Goal: the biaxial strain in the (001) plane at which V2CoNiSi2 (P-4m2) has a volume per atom of 12.966 Å³, within 0.010 Å³. Calculations with PBEsol in GPAW 26.7.0. Settings other than -1, -0.5, 0, +0.5 and +1 % cannot be run.

At 0 % the result is 13.115 Å³. Stretching a crystal usually gives it more volume. With the value too high, this points to -1 %, which gives 12.972 Å³. This lies within tolerance. No further runs are needed.